**A search among crystals that contain aluminium for a crystal with a given minimum direct gap**

Among 10 crystals that contain aluminium, we seek one whose minimum direct gap equals 2.18 eV within 0.07 eV, evaluating the candidates one after another with PBE+D2 in Quantum ESPRESSO. The calculations start from structures that had already been relaxed with PBE.

The mean atomic mass is already known for every candidate and is listed in the table below.

\begin{tabular}{lrr}
\hline
candidate & structure & mean atomic mass (u) \\
\hline
Al4Sb3As & P3m1 & 68.52 \\
YSc2AlN4 & R3m & 32.73 \\
AlGa3In4N8 & P-4 & 50.47 \\
Al2CS & R3m & 24.51 \\
AlGaIn2P4 & R3m & 56.28 \\
ScAlMgO4 & R3m & 22.89 \\
YAl2N3 & P-3m1 & 30.82 \\
Al2AsP & P3m1 & 39.96 \\
AlGaCu2O4 & P2/m & 35.97 \\
YSc3Al2N6 & Cm & 30.15 \\
\hline
\end{tabular}

Among crystals that contain aluminium, a higher mean atomic mass has mostly gone with a smaller minimum direct gap in earlier results, which helped direct the search.

1. The first candidate is AlGa3In4N8, whose minimum direct gap comes out as 0.52 eV.
2. This is too low, so a crystal with a lower mean atomic mass comes next: YSc3Al2N6, whose mean atomic mass is 30.15 u. It gives 0.75 eV.
3. To raise the result, we choose a crystal with a lower mean atomic mass, ScAlMgO4 at 22.89 u, which gives 4.29 eV.
4. Following a linear estimate of about 27.22 u for the mean atomic mass, we choose Al2CS, the closest remaining candidate at 24.51 u, and obtain 1.83 eV.

After four runs, no untried candidate remains with a mean atomic mass between 22.89 u and 24.51 u, which is the interval where the results and the guiding rule place the wanted crystal. Of the crystals computed, Al2CS came closest, with 1.83 eV.